Which of 12 crystals of four elements has a mean nearest-neighbour distance of 2.5074 Å, within 0.0400 Å? The mean nearest-neighbour distance is calculated for one candidate at a time with PBE+D3(BJ) in the unnamed plane-wave code.

The candidates, with their known mean atomic mass:

| candidate | mean atomic mass (u) |
|---|---|
| PtW3Se6S2 (P3m1) | 107.05 |
| Sn4Te3Se2S3 (Pm) | 92.65 |
| AsP3H16F4 (Cm) | 10.83 |
| AlB3SbN3 (Pmm2) | 27.90 |
| Ga2Tl2Se3S (P3m1) | 102.15 |
| Re2WMo2S10 (Cm) | 71.25 |
| Zr3VSe7S (P3m1) | 75.79 |
| GeSn2Se3S3 (P31m) | 71.46 |
| Hf3SnSe2S6 (C2/m) | 83.71 |
| AlB3Sb2P2 (Pmm2) | 45.61 |
| LiH3CS3 (Pna2_1) | 14.77 |
| GaTlSeS (P-6m2) | 96.28 |

Candidates are selected according to a trend among crystals of four elements: earlier results show that a higher mean atomic mass mostly goes with a larger mean nearest-neighbour distance.

Calculation begins with Zr3VSe7S, whose mean nearest-neighbour distance is 2.6165 Å. The value is too high. Re2WMo2S10 is calculated next, because its mean atomic mass of 71.25 u is lower. The result is 2.3801 Å. Too low, so the search turns to a higher mean atomic mass, choosing GeSn2Se3S3 (71.46 u), which gives 2.5349 Å. The search ends here, as this crystal fulfils the requirement.